It is to be determined which of 12 point defects in crystals that contain gallium reaches a change in volume per atom of 1.650 %, with a tolerance of 0.100 %. The calculations are run one candidate at a time in the unnamed plane-wave code, with rVV10.

Values of distance to the site's neighbours, known for each candidate from previous calculations, are summarised in the following table.

| candidate | crystal structure | defect | mean distance to neighbours (Å) |
|---|---|---|---|
| GaGe2SbTe4Se | P3m1 | Bi-doped, cell of 36 atoms | 3.17 |
| Ga3InTeS3 | P3m1 | Zn-doped, cell of 32 atoms | 2.44 |
| GaSe | P6_3/mmc | Te-doped, cell of 32 atoms | 2.66 |
| GaInSeS | P-6m2 | P-doped, cell of 32 atoms | 2.37 |
| Ga2GeSb2Te7 | P3m1 | Pb-doped, cell of 48 atoms | 3.18 |
| Ga4Te3S | Cm | Zn-doped, cell of 32 atoms | 2.61 |
| Ga8Se5S3 | P3m1 | Te-doped, cell of 48 atoms | 2.68 |
| Al2GaTe3 | C2/m | Si-doped, cell of 36 atoms | 2.60 |
| GaGe2SbTe5 | P3m1 | Sn-doped, cell of 36 atoms | 3.16 |
| GaIn3Se3S | P3m1 | Si-doped, cell of 32 atoms | 2.49 |
| GaTlSeS | P-6m2 | 12.5% Pb | 3.00 |
| AlGa5In2Se8 | P3m1 | Hg-doped, cell of 64 atoms | 2.68 |

For point defects in crystals that contain gallium, earlier results indicate that the change in volume per atom is mostly larger when the distance to the site's neighbours is larger. This trend was applied when selecting candidates. Si-doped GaIn3Se3S is calculated first, and its change in volume per atom comes out as 0.045 %. The value lies below the target, and a candidate with a larger distance to the site's neighbours is taken: GaTlSeS with 12.5% Pb (3.00 Å), which gives 2.818 %. Since the value is too high, a smaller distance to the site's neighbours is looked for. Te-doped Ga8Se5S3 (2.68 Å) is chosen and gives 1.763 %. Fitting a straight line to the last two results gives a distance to the site's neighbours of about 2.65 Å. So Te-doped GaSe is next, at 2.66 Å. Its result is 1.615 %. Since the result lies within the tolerance of the target, the search among the crystals is ended here, after four runs.